Matching a target elastic constant C11 within a set of crystals of space group P-6m2

Among 11 crystals of space group P-6m2, the goal is an elastic constant C11 of 467.44 GPa, within 8.00 GPa. Candidates are calculated individually with SevenNet-l3i5 using SevenNet.

The table below lists the mean nearest-neighbour distance of each candidate, as known from earlier calculations.

| candidate | mean nearest-neighbour distance (Å) |
|---|---|
| MgHfInC | 2.4845 |
| Al2Co3Ru3 | 2.5934 |
| MgZrInC | 2.5105 |
| HfTiN2 | 2.1838 |
| La2HSeSF | 2.6279 |
| RbIn6Ni4 | 2.6887 |
| La2ZrS2N2 | 2.5225 |
| MgTiInC | 2.4083 |
| MgAg4Ge | 2.7536 |
| Mn3Fe3Sn2 | 2.5131 |
| Y4Sb2S3 | 2.8363 |

For crystals of space group P-6m2, earlier results show that those with a larger mean nearest-neighbour distance mostly have a lower elastic constant C11. That helps decide which candidate to try next.

First up is Y4Sb2S3, and its elastic constant C11 is 69.32 GPa.

The value is below the target. A crystal with a smaller mean nearest-neighbour distance is needed, so I took MgTiInC (mean nearest-neighbour distance of 2.4083 Å), and it gives 153.54 GPa.

Too low, so the next choice is HfTiN2, whose mean nearest-neighbour distance is smaller at 2.1838 Å. The result is 468.43 GPa.

So this is the one, and the search ends after three runs.